At what biaxial strain in the (001) plane does the band gap of BaTi2O5 (C2/m) come to 1.782 eV, within 0.020 eV? Calculations with PBE in GPAW provide the answer. Only a fixed set of settings could be run, namely -3, -1.5, 0, +1.5 and +3 %.

A first run at +1.5 % resulted in 1.820 eV. Too high a value and no indication of direction led to a second run, at −1.5 %, which yielded 1.946 eV. According to a linear estimate, the target lies at about +2.4 %. The run at +3 %, as close to this as the settings allow, gave 1.729 eV. This search found no suitable setting. For the neighbouring settings +1.5 % and +3 %, the results lie on either side of 1.782 eV, each outside the tolerance. I take +1.5 %, at 1.820 eV, as the closest, and linear interpolation suggests about +2.1 %.

I list the runs here in the order in which they were performed.

```
strain (%)	band gap (eV)
1.5	1.820
-1.5	1.946
3	1.729
```